Looking through crystals that contain carbon for a given Debye temperature

I used MACE-MPA-0 in MACE 0.3.16 to find which of 12 crystals that contain carbon reaches a Debye temperature of 611 K. The tolerance was 10 K, and each run covered one candidate. Below is the mean atomic mass of each candidate, known before the search.

| candidate | mean atomic mass (u) |
|---|---|
| Ti3Al2Mo3C4 (P3m1) | 44 |
| NbSi3C4 (P3m1) | 28 |
| Si12GeSnC10 (Amm2) | 27 |
| NbVBC (R3m) | 42 |
| NbCrSiC (Pmm2) | 46 |
| TaAlWC (R3m) | 101 |
| SiC7 (P-43m) | 14 |
| Ta2NbC3 (I4/mmm) | 82 |
| Cr2Fe2C (P4/mmm) | 46 |
| Hf5C4N (R-3m) | 95 |
| ZrWC2 (P-6m2) | 75 |
| CrC (rock salt) | 32 |

Earlier results for crystals that contain carbon show that those with a higher mean atomic mass mostly have a lower Debye temperature. I used that to choose among the candidates.

I started with SiC7, which gives 1350 K. Too high, so I picked Hf5C4N, whose mean atomic mass is higher at 95 u. Its result is 557 K. The linear estimate from the last two results points to a mean atomic mass near 89 u. The closest remaining candidate is Ta2NbC3, with 82 u. Its result is 608 K. So this is the crystal that meets 611 K.